The aim here is to find the pressure at which ZrNi2Si2 (I4/mmm) has a Grüneisen parameter of 1.70, within 0.01. The Grüneisen parameter was calculated with PBEsol in VASP. Only the settings 0, 2.5, 5 and 7.5 GPa are accessible in these calculations.

A first run at 0 GPa gives 1.73. Because the first run was made at an extreme setting and its value came out too high, the search can move in one direction only. With 2.5 GPa, the result is 1.70. This is within the tolerance of the target, and the search ends here.